The task is to locate the share of P replaced by As at which BP (wurtzite) reaches a lattice parameter a of 3.27 Å, with a tolerance of 0.01 Å. Calculations were done with r2SCAN in the unnamed code. Only the following settings can be checked: 0, 25, 50, 75 and 100 %.

A first calculation at 25 % returns 3.23 Å.
A second point is needed to find the direction, as the value is too low. At 50 % it is 3.28 Å.
That is within tolerance of the target, so the search stops here.